The density of 15 crystals that contain oxygen is to be calculated with WC in SIESTA, one candidate at a time, until one meets 5.092 g/cm³ within 0.200 g/cm³.

The table below gives the known mean atomic mass of each candidate.

```
candidate    structure  mean atomic mass (u)
Mg3ZnO4           R-3m                  25.3
CaZnSO            Pmm2                  38.4
LiTaO3            R-3c                  47.2
KBa2Nb3O9        P-3m1                  49.1
Sr2TiTaO6       P4/mmm                  50.0
Ti3VO8            C2/m                  26.9
ScGaBi2O6           R3                  62.9
Na2SiO3         Cmc2_1                  20.3
YCuO2         P6_3/mmc                  46.1
HfVO4               Pc                  48.9
K2TaNbO6        P4/mmm                  44.8
KMg2Zn2AsO3       Amm2                  37.9
TiNbO4           I-4m2                  34.1
SiGeSn2O8         Pmmm                  38.8
SnO2          P4_2/nmc                  50.2
```

Since earlier results for crystals that contain oxygen show a higher mean atomic mass mostly accompanying a higher density, the search among them relied on this tendency.

Starting with Na2SiO3, the calculated density is 2.611 g/cm³. The result is below the target, so KMg2Zn2AsO3, with a higher mean atomic mass of 37.9 u, is calculated next and gives 3.733 g/cm³. Following a linear estimate of about 59.2 u for the mean atomic mass, we choose ScGaBi2O6, the closest remaining candidate at 62.9 u, and obtain 8.123 g/cm³. A linear estimate from the last two results places the target near a mean atomic mass of 45.6 u, so we take YCuO2, the closest remaining candidate at 46.1 u, which yields 5.041 g/cm³. This crystal therefore meets the target of 5.092 g/cm³, which completes the search after four runs.